## A target band gap among crystals that contain indium

Among 11 crystals that contain indium, we look for one with a band gap of 0.88 eV, to within 0.09 eV. Candidates are calculated one after another with PBE in GPAW 26.7.0. Before these calculations, the structures were relaxed with PBEsol. The following table lists the mean atomic mass of the candidates, which is known beforehand.

```
candidate,structure,mean atomic mass (u)
Sc2InN3,I4/mmm,41.1
In2Ni3Ag,I4mm,85.6
GaIn2P3,I-4m2,65.4
In4Cu3AgS8,C2,63.4
AlIn2As3,P3m1,80.2
Sc3InO6,R3,34.6
Ga2InP3,I-4m2,57.9
In4SbP3,I-42m,84.2
InAg3,Cu3Au type,109.6
In3Sb2As,I-4m2,110.5
KInP2S7,C2,40.0
```

Within crystals that contain indium, earlier results show that candidates with a higher mean atomic mass mostly have a smaller band gap. The next candidate is chosen accordingly. We start with AlIn2As3. The result is 0.27 eV. Since the value is below the target, we move to a lower mean atomic mass and take GaIn2P3, whose mean atomic mass is 65.4 u. The result is 0.90 eV. The result is within the tolerance, so this is the crystal that was looked for.